## A target effective hole mass among crystals of four elements

The search covers 13 crystals of four elements and seeks an effective hole mass of 0.86 mₑ, within 0.05 mₑ. Each step is one PBEsol calculation in VASP 6.6.1.

From earlier calculations, the candidates have the following minimum direct gaps:

```
candidate           minimum direct gap (eV)
HfGe2SnO6 (I4/m)                      1.877
ZnCd4Te3Se2 (Imm2)                    0.491
Y2ScGaN4 (R3m)                        1.300
Al3Ga2As4P (I-4m2)                    1.121
ScZn2PN4 (I-4)                        3.115
Hf2TiPb3O9 (Pm)                       2.689
KLiTa2S6 (R3)                         0.723
SnPbBi2O6 (Pmm2)                      0.968
ZnSiCS (R3m)                          1.944
HfSnPb2O6 (Amm2)                      2.330
Al3Ga3As4P2 (P3m1)                    0.997
ZrSi2GeO8 (C2/m)                      2.958
YAlGa2N4 (I-4m2)                      0.604
```

Since earlier results for crystals of four elements mostly pair a larger minimum direct gap with a larger effective hole mass, the search is guided by the minimum direct gap.

Starting with ZrSi2GeO8, the calculation gives 1.48 mₑ. The value exceeds the target, so the choice moves to a smaller minimum direct gap. HfGe2SnO6 (1.877 eV) gives 0.87 mₑ. With this result the target 0.86 mₑ is met, and this crystal is the answer.